We sought the biaxial strain in the (001) plane at which the density of TiH (P4_2/mmc) reaches 4.02 g/cm³, within 0.01 g/cm³, using MACE-MPA-0 calculations in MACE. Only the settings -2.4, -1.2, 0, +1.2 and +2.4 % are accessible in the present set of runs.

A first calculation at 0 % results in 4.08 g/cm³. At this stage the result was too high. It is known that stretching a crystal usually lowers its density, so +1.2 % was chosen next, giving 4.05 g/cm³. The linear estimate from the last two runs is about +2.4 %. Choosing the nearest setting, +2.4 %, gives 4.02 g/cm³. Since this result is within the tolerance, no further runs were needed. In total, the search took three runs.